This search looks for the strain along [001] under uniaxial stress at which TiRh (P4/mmm) has a mean nearest-neighbour distance of 2.697 Å, within 0.001 Å. Each run uses PET-MAD-S 1.6 in UPET. Runs are available only at -3, -1.5, 0, +1.5 and +3 %.

The first setting is 0 %. It gives 2.692 Å. The last result was too low. The next setting was chosen on the side indicated by a known effect. That effect is that stretching a crystal usually moves its atoms apart. With +1.5 %, the value is 2.698 Å. The target of 2.697 Å is reached within the tolerance. The search ends here after two runs.